I searched for the strain along [100] under uniaxial stress at which the volume per atom of SiGeO4 (P2_1) is 15.64 Å³, give or take 0.01 Å³, using r2SCAN in VASP. For the setting itself, the options are limited to 0, +0.5, +1 and +1.5 %.

At 0 %, the first result was 15.39 Å³. With the current value too low, and given that stretching a crystal usually gives it more volume, the sensible next step was +1 %. It produced 15.57 Å³.

Drawing a straight line through the last two results puts the target near +1.39 %, so I went to the closest setting, +1.5 %, and got 15.64 Å³. That was close enough, so the search ended after three runs.

All of the runs above are collected here in the order I ran them.

| strain (%) | volume per atom (Å³) |
|---|---|
| 0 | 15.39 |
| 1 | 15.57 |
| 1.5 | 15.64 |